# Finding the thickness of a film with (11-20) faces that gives Al2AsP (R3m) a chosen mean nearest-neighbour distance

Using PET-OMat-S in UPET, we search for the thickness of a film with (11-20) faces that gives Al2AsP (R3m) a mean nearest-neighbour distance of 2.374 Å, within 0.002 Å. At settings other than 3.9, 7.9, 11.8 and 15.8 Å, no runs could be done.

The search begins at 11.8 Å, and the result there is 2.385 Å.
The value is too high. Since a single run does not show the direction, a second run follows at 3.9 Å, giving 2.342 Å.
The runs at 3.9 Å and 11.8 Å enclose the target, so we continue at 7.9 Å in between. This gives 2.375 Å.
This meets the target within the tolerance, which ended the search.